For AlSb (zinc blende), we vary the biaxial strain in the (110) plane and calculate the density with PBE+D3 in CP2K 2026.2 until it meets 4.24 g/cm³, within 0.02 g/cm³. Our setup supports runs at -3, -1.5, 0, +1.5 and +3 % only.

We start at 0 % and obtain 4.15 g/cm³. The value so far is too low. Since stretching a crystal usually lowers its density, the search moves to -1.5 %, which gives 4.23 g/cm³. The target of 4.24 g/cm³ is met within the tolerance, so no further run is needed.